Using PBEsol in Quantum ESPRESSO 7.5, we seek the biaxial strain in the (0001) plane for which the band gap of ScInN2 (R-3m) comes to 1.585 eV, allowing a tolerance of 0.020 eV. Runs were possible at -3.6, -2.4, -1.2 and 0 % and at no other settings, which limits the question to these points.

The search opens with a run at 0 %, which gives 1.831 eV.

With the first run at a limit of the range and its value too high, the search could move in one direction only. It turned next to −2.4 %, and the result was 1.598 eV. The value is therefore acceptable, and the search concludes after two runs in total.